The task is to identify which of 10 crystals that contain indium has a formation energy of -2.22 eV/atom, within 0.05 eV/atom. The formation energy is calculated for one candidate at a time with SevenNet-0 in SevenNet. Earlier calculations provide the volume per atom for each candidate. These values are given in the following table.

```
candidate	structure	volume per atom (Å³)
GaInAsN	I2_12_12_1	19.564
AlInO3	R-3c	10.330
YAlInN3	Cm	14.758
Ga3InN4	Amm2	12.767
AlIn2BN4	P3m1	12.265
InCuO2	Pna2_1	17.537
ScGa2InS6	R3	20.344
InAg2	P6_3/mmc	19.935
InGe	zinc blende	30.265
Sc3GaInN5	Cm	11.501
```

Among crystals that contain indium, a larger volume per atom has in earlier results mostly gone with a higher formation energy. The choice of candidates is guided accordingly.

The initial candidate is Sc3GaInN5, which gives -1.14 eV/atom. Since the result exceeds the target, the next candidate should have a smaller volume per atom. This is AlInO3 (10.330 Å³), which gives -2.21 eV/atom. This is the crystal that was sought, and the search ends.